To find which of 10 crystals that contain gallium reaches a transverse speed of sound of 3.20 km/s (within 0.10 km/s), I calculated candidates one after the other using PET-MAD-S 1.6 in UPET.

Here is the volume per atom for each candidate, taken from earlier calculations:

| candidate | volume per atom (Å³) |
|---|---|
| Ga2InSbP2 (Imm2) | 24.4 |
| AlGa2As2N (P3m1) | 18.4 |
| Sc3GaN4 (R-3m) | 10.8 |
| GaBSbP (P3m1) | 19.2 |
| AlGa4N5 (R3m) | 11.2 |
| AlGaIn2P4 (Cm) | 22.9 |
| VGaSb4S10 (Cm) | 24.9 |
| NbGaBr6 (R-3) | 31.5 |
| Ga2BP3 (Imm2) | 17.0 |
| Al2GaIn2Sb3As2 (Pm) | 28.7 |

Earlier results for crystals that contain gallium show that those with a larger volume per atom mostly have a lower transverse speed of sound, so I used that to guide the choice. The first candidate was VGaSb4S10, and its transverse speed of sound came out as 1.88 km/s. The value was below the target. Going to a smaller volume per atom meant Ga2BP3, at 17.0 Å³, which gave 4.25 km/s. Drawing a straight line through the last two points suggests a volume per atom of roughly 20.5 Å³. The closest remaining candidate is GaBSbP, at 19.2 Å³, which gave 3.45 km/s. The value was above the target. Going to a larger volume per atom meant AlGaIn2P4, at 22.9 Å³, which gave 3.08 km/s. Unfortunately, the search ended without finding it. What the results and the search rule point to is a volume per atom between 19.2 Å³ and 22.9 Å³, and there is no untested candidate left in that range. The closest value was that of AlGaIn2P4, at 3.08 km/s.